## The band gap of CsLiSnN2 (P-4m2) as a function of biaxial strain in the (001) plane

The question for CsLiSnN2 (P-4m2) is at which biaxial strain in the (001) plane its band gap reaches 0.56 eV, within 0.01 eV. We answer it with PBEsol calculations in VASP. Runs exist for -0.5, 0, +0.5 and +1 % and for no other settings, so the question has to be answered on this grid.

The first run, at -0.5 %, gives 0.60 eV. Since the first run, made at the end of the range, gave a value that was too high, every setting that could lower it lies on the same side. We take +0.5 % next and find 0.49 eV.

From a straight line through the two latest points, the target should lie near -0.14 %. The closest setting available, 0 %, yields 0.54 eV. Since -0.5 % and 0 % are adjacent settings and the target of 0.56 eV lies between their results, the search cannot be refined any further. Neither result is within the tolerance. We report 0 % as the closer one, with 0.54 eV. Drawing a straight line between the two results, the target would be reached at about -0.17 %.